Question: at which biaxial strain in the (0001) plane does the minimum direct gap of WMo3Se5S3 (P3m1) reach 1.298 eV, within 0.010 eV? Answered with PBE+D3(BJ) calculations in VASP 6.6.1. Only the settings 0, +0.8, +1.6 and +2.4 % are open for runs.

First run at 0 %: 1.462 eV. First run at an extreme setting: the value is too high. All remaining settings lie on one side of it. Next is +0.8 %, with a result of 1.379 eV.

From a linear estimate, the target lies at about +1.58 %. Running the nearest setting, +1.6 %: 1.300 eV. That lies close enough to the target of 1.298 eV, and the search stops here after three runs.